Using MACE-MPA-0+D3(BJ) in MACE, we searched for the strain along [001] under uniaxial stress giving a uniaxial stress of -0.7 GPa for MgZn2SnO4 (P-42m), to within 0.1 GPa. Only the settings -1.6, -0.8, +0.8 and +1.6 % were accessible to the calculations.

The search began at +0.8 %, with a result of 0.3 GPa. So far the value had been too high. As more stretching needs more tensile stress, the search continued at -0.8 %, where the result was -0.3 GPa. A linear estimate from the last two runs put the target near -1.87 %, so we ran at -1.6 %, the closest setting available. It gave -0.7 GPa. This met the target of -0.7 GPa within the tolerance after three runs in total.